We calculate the effective hole mass of 9 crystals that contain magnesium one by one with N12 in VASP 6.6.1 until one reaches 2.1 mₑ within 0.1 mₑ. The following table shows the band gap of each candidate, taken from earlier calculations.

```
candidate           band gap (eV)
MgTiO3 (R3c)                  3.4
CaMgInAgSe4 (I-4)             1.4
Mg2InAgSe4 (I-42m)            1.3
MgHgTe2 (I-42d)               0.8
MgZn5Te6 (Pmm2)               1.4
MgHgS2 (R-3m)                 1.7
MgCu2GeSe4 (I-42m)            0.3
MgSiO3 (R3c)                  6.0
MgZn5Se6 (Pmm2)               1.6
```

For crystals that contain magnesium, earlier results link a larger band gap to a mostly larger effective hole mass, and the search relies on this link. We calculate MgCu2GeSe4 first and obtain 0.2 mₑ. To bring the result up, we take a crystal with a larger band gap, namely MgTiO3 at 3.4 eV. Its result is 2.1 mₑ. The result matches the target within the tolerance, which identifies this crystal as the one sought.